Calculations with PET-MAD-S 1.6+D3(BJ) in UPET are used to find the biaxial strain in the (010) plane at which W3MoS8 (Imm2) has a volume per atom of 17.194 Å³. A deviation of up to 0.060 Å³ is accepted. Runs can only be done at -3, -2, -1 and 0 %.

A first run at 0 % gives 17.918 Å³. So far the result is too high. It is known that stretching a crystal usually gives it more volume. This points to -1 % as the next setting, which gives 17.619 Å³. A straight line through the last two runs reaches the target at about -2.4 %. The nearest available setting is -2 %, which gives 17.326 Å³. The value moved toward the target without reaching it. The next run is further along, at -3 %, and gives 17.046 Å³. No available setting meets the target. The neighbouring settings -3 % and -2 % give results on either side of 17.194 Å³, but both miss the tolerance. Closest is -2 %, at 17.326 Å³. Linear interpolation puts the target at about -2.5 %.